At which pressure does the elastic constant C11 of MoSi2 (I4/mmm) reach 380 GPa, within 2 GPa? Calculations with PET-OMAD-S in UPET 0.3.1 answer this. Calculations are available only at the following settings: 0, 1.5, 3, 4.5 and 6 GPa.

A first run at 0 GPa yields 371 GPa. Since the first run already sat at one end of the range of settings and its value was too low, the remaining candidates all lie on one side of it. Of these, 1.5 GPa comes next, and it gives 380 GPa. This lies close enough to the target, and we stop here.